At what thickness of a film with (100) faces does GeO2 (rutile) reach an electron affinity of 5.99 eV, within 0.01 eV? I addressed this with a series of HSE06@PBE calculations in GPAW. The crystal structures were relaxed beforehand with PBEsol. Calculations can be carried out only at the following settings: 6.6, 8.9, 11.1 and 13.3 Å.

The first run, at 8.9 Å, gave 5.88 eV.

With the result below the target and no direction yet known, I tried 11.1 Å next, which gave 5.95 eV.

The last step moved in the right direction but not far enough, so I went on to 13.3 Å, which gave 6.00 eV.

The result agrees with the target within the tolerance, and the search was complete after three runs.

For reference, I give every run in the following table, in the order in which it was performed.

```
thickness (Å)  electron affinity (eV)
8.9                              5.88
11.1                             5.95
13.3                             6.00
```